Our task is to find the biaxial strain in the (001) plane at which Sc3InN4 (Pmm2) has a minimum direct gap of 1.778 eV, within 0.009 eV. We shall do this by running r2SCAN calculations in the unnamed code. Only the following settings are available for the runs: 0, +1, +2 and +3 %.

A first run at +1 % returns 1.836 eV. That is too high, and a single run cannot tell us which way to go, so we make a second run at +2 %. It gives 1.805 eV.

Fitting a straight line to the last two runs puts the target at about +2.9 %. Running at the nearest available setting, +3 %, we obtain 1.762 eV. Between the neighbouring settings +2 % and +3 %, the result passes the target of 1.778 eV, yet neither lands within the tolerance. The search therefore ends without a match. The nearest result is 1.762 eV, for +3 %, and interpolating in a straight line puts the target at about +2.6 %.

For reference, here are all of the runs from this example, in the order we made them.

| strain (%) | minimum direct gap (eV) |
|---|---|
| 1 | 1.836 |
| 2 | 1.805 |
| 3 | 1.762 |